Target transverse strain of WMo2Si6 (C222): search over strain along [100] under uniaxial stress

For WMo2Si6 (C222), the strain along [100] under uniaxial stress is to be found at which the transverse strain equals 0.21 % to within 0.04 %. The question is answered by calculations with PBEsol, using Quantum ESPRESSO. No settings other than -2, -1, +1 and +2 % were considered in the calculations.

The search is started at +1 %, where -0.19 % is obtained.

The next run used -1 %, which gave 0.20 %. This setting was chosen on the side indicated by physics, since a crystal that is stretched in one direction usually shrinks across it and the preceding value was too low.

This value lies within the tolerance, so the search was concluded after two runs.